Finding the right formation energy among crystals that contain gallium

We looked among 13 crystals that contain gallium for one whose formation energy came to −0.202 eV/atom, within 0.020 eV/atom, calculating one candidate after another with PET-OMat-S+D3(BJ) in UPET.

The table below shows the volume per atom for every candidate, taken from earlier calculations.

| candidate | structure | volume per atom (Å³) |
|---|---|---|
| Ga5Sb3AsP | P1 | 25.6 |
| Al2Ga2In2Sb5As | Pm | 29.8 |
| YSc5GaN7 | Cm | 11.5 |
| AlGa2BAs4 | Pm | 20.4 |
| Ga2SbAs | P-4m2 | 25.8 |
| GaIn3Se3S | P3m1 | 27.4 |
| GaSb | zinc blende | 28.8 |
| Ga2InSe3 | Cm | 26.1 |
| Ga4TeSeS2 | P3m1 | 24.1 |
| GaInSb2 | R3m | 31.9 |
| AlGaIn2Te4 | P3m1 | 32.4 |
| Ga4Se3S | R3m | 23.7 |
| Ga5SbAsP3 | P1 | 22.2 |

For crystals that contain gallium, earlier results suggested that a larger volume per atom usually meant a higher formation energy, so the search followed that lead.

The calculation for YSc5GaN7, the first candidate, gave −1.776 eV/atom.

With the result too low, the next pick was Al2Ga2In2Sb5As, whose volume per atom was larger at 29.8 Å³. It gave −0.067 eV/atom.

Joining the last two results with a straight line suggested a volume per atom near 28.4 Å³. GaSb, at 28.8 Å³, was the nearest remaining choice and gave −0.087 eV/atom.

Since the value was above the target, GaIn3Se3S was tried next, with a smaller volume per atom of 27.4 Å³. The result was −0.518 eV/atom.

The search ended without a match. Judging by the results so far and the rule that had guided the search, the crystal we wanted should have had a volume per atom between 27.4 Å³ and 28.8 Å³, yet none of the untried candidates fell in that range. The closest result, after four runs, was that of GaSb, at −0.087 eV/atom.